Finding the right longitudinal speed of sound among crystals of space group I-42d

We looked among 9 crystals of space group I-42d for one whose longitudinal speed of sound came to 5.4 km/s, within 0.1 km/s, calculating one candidate after another with PBEsol in VASP.

The mean nearest-neighbour distance of the candidates had been calculated before, and the values appear in the table below.

```
candidate  mean nearest-neighbour distance (Å)
Cd2GeO4                                   1.90
CdGeP2                                    2.39
CuSbN2                                    2.04
GaAuTe2                                   2.66
Mg2TeS                                    2.54
AgAsN2                                    1.94
NaGaS2                                    2.40
ZnSnSb2                                   2.68
AlCuSe2                                   2.40
```

This rule held for crystals of space group I-42d in earlier results: those with a larger mean nearest-neighbour distance mostly had a lower longitudinal speed of sound. It shaped the order of the search.

Mg2TeS was calculated first. Its longitudinal speed of sound came to 4.6 km/s.

That was too low, so the next candidate had a smaller mean nearest-neighbour distance: CuSbN2, with 2.04 Å. It gave 5.4 km/s.

With that result, the search had found its crystal after two runs.